The aim is to identify, among 10 films that contain lanthanum, a crystal with a density of states near the Fermi level within 0.1 states/eV per atom of 1.3 states/eV per atom. The density of states near the Fermi level is obtained with PBE in Quantum ESPRESSO 7.5 for a single candidate at a time.

Previous calculations have established the mean nearest-neighbour distance of all candidates. The values are collected in the table that follows.

```
candidate        crystal structure                    film  mean nearest-neighbour distance (Å)
BaLaBi(010)                   Imm2                   7.8 Å                                3.484
LaNiSi(110)                 I4_1md                   5.9 Å                                2.490
LaPd2As2(100)               I4/mmm                   6.5 Å                                2.650
La3ScIn2(10-10)              P-3m1                   4.8 Å                                3.272
LaCuAg(11-20)                P-6m2                   9.2 Å                                2.797
SrLaBi(100)                 I4/mmm                   9.8 Å                                3.363
LaRh2As2(100)               P4/nmm                   6.5 Å                                2.589
La3Ga(111)              Cu3Au type                   5.7 Å                                3.148
LaGa2(10-11)                     –  9 Å, Ga at the surface                                2.751
LaIrSi3(100)                  I4mm                   4.3 Å                                2.543
```

The selection is guided by a trend found earlier for films that contain lanthanum: those with a larger mean nearest-neighbour distance tend to have a higher density of states near the Fermi level.

Starting with SrLaBi(100), one obtains a density of states near the Fermi level of 1.1 states/eV per atom.

The value lies below the target. The search therefore turns to BaLaBi(010), whose mean nearest-neighbour distance of 3.484 Å is larger, and obtains 1.3 states/eV per atom.

This value agrees with the target of 1.3 states/eV per atom within the tolerance, so this crystal is the one sought.